# The mean nearest-neighbour distance of AlGa2InSb4 (Pmm2) as a function of strain along [010] under uniaxial stress, and where it hits the target

We look for the strain along [010] under uniaxial stress that brings the mean nearest-neighbour distance of AlGa2InSb4 (Pmm2) to 2.7209 Å, within 0.0007 Å, calculating each setting with PBE in VASP. Only the settings 0, +1.5, +3 and +4.5 % are available, so the search is limited to these values.

First setting: +4.5 %. Result: 2.7351 Å. The current value is too high. From physics, stretching a crystal usually moves its atoms apart. That points us to +3 %, and the run gives 2.7328 Å.

We keep going in the same direction, to +1.5 %, since the last step did not go far enough. The result is 2.7281 Å. A linear estimate based on the last two runs gives −0.8 %. Next is 0 %, the closest available setting, with a result of 2.7212 Å. The value lies within the tolerance of the target, so no further runs are needed.